Problem: at which share of Mn replaced by V does the lattice parameter c of Mn2AlB2 (Cmmm) reach 3.10 Å, to within 0.01 Å? This is answered by calculations with MACE-MPA-0 in MACE. Restrict the search to 0, 25, 50, 75 and 100 %, since these are the only settings at which runs can be carried out.

Run 1 at 50 %: 2.98 Å.

The result is too low. To find the direction a second run is needed: at 0 % it gives 2.83 Å.

A linear estimate from the last two runs puts the target near 90 %. We take the closest setting, 100 %, and obtain 3.10 Å.

This is within the tolerance of the target, so the search ends here.